**Adjusting the effective electron mass of BiSbS3 (C2) by varying the biaxial strain in the (100) plane**

The aim of this experiment is to find the biaxial strain in the (100) plane at which BiSbS3 (C2) has an effective electron mass of 0.391 mₑ, with a tolerance of 0.006 mₑ. The runs use PBE in CP2K. The possible settings for a run are limited to 0, +1.2, +2.4 and +3.6 %, so the answer has to be found among these values.

At +1.2 %, the starting point, the calculation gives 0.442 mₑ. The result exceeds the target. With only one run the direction is unclear, so +3.6 % is tried as a second point and gives 0.373 mₑ. Between +1.2 % and +3.6 % the value crosses the target. Trying +2.4 %, a setting in that interval, gives 0.404 mₑ. Settings +2.4 % and +3.6 % are adjacent, and their results enclose the target of 0.391 mₑ. Both miss it by more than the tolerance. The best available choice is +2.4 %, which gives 0.404 mₑ. A straight line between the two points crosses the target near +2.9 %.